Which pressure brings the density of RuO4 (C2/c) to 4.459 g/cm³ within 0.050 g/cm³? rev-vdW-DF2 runs in VASP decide it. The settings are limited to 0, 2, 4, 6 and 8 GPa.

Start at 0 GPa, giving 3.582 g/cm³. The value is too low. Since pressure raises the density, the next setting is 4 GPa, which gives 4.262 g/cm³.

A straight line through the last two runs reaches the target near 5.2 GPa. The nearest available setting is 6 GPa, which gives 4.462 g/cm³. This is within tolerance, and the search ends after three runs.